Which share of S replaced by N gives ScS (rock salt) a lattice parameter c of 4.82 Å, within 0.03 Å? Runs with MACE-MPA-0 in MACE 0.3.16 are used to find it. Runs are available only at 0, 33.3, 66.7 and 100 %.

The first run, at 33.3 %, gives 5.01 Å. This is too high. One run does not show which way to go, so a second run is made at 0 %. It gives 5.20 Å. A straight line through the last two runs reaches the target at about 67 %. The nearest available setting is 66.7 %. It gives 4.84 Å. No further runs are needed. The tolerance is met.